### Selecting from crystals that contain gallium by minimum direct gap

Which of 9 crystals that contain gallium has a minimum direct gap within 0.03 eV of 0.43 eV? Candidates are calculated one by one with rVV10 in the unnamed code. The mean atomic mass is already known for every candidate and is listed below.

```
candidate          mean atomic mass (u)
Ga2BrN (P-6m2)                    58.34
GaGe2BiSe5 (P3m1)                 90.98
GaBPN (P-6m2)                     31.38
GaS (R-3m)                        50.89
GaN (P-6m2)                       41.87
GaInSeS2 (Cmc2_1)                 65.53
Ga4Se3S (Cm)                      68.48
GaGeSnSbS5 (P3m1)                 60.35
Al2GaB3N6 (P-6m2)                 20.01
```

The candidates are crystals that contain gallium. For such crystals that contain gallium, earlier results link a higher mean atomic mass with a smaller minimum direct gap in most cases. The choice relies on this link.

1. The first calculation, for GaInSeS2, yields a minimum direct gap of 1.10 eV.
2. Above target. Next is GaGe2BiSe5, chosen for its higher mean atomic mass (90.98 u), with the result 0.41 eV.

This crystal meets the target, which ends the search.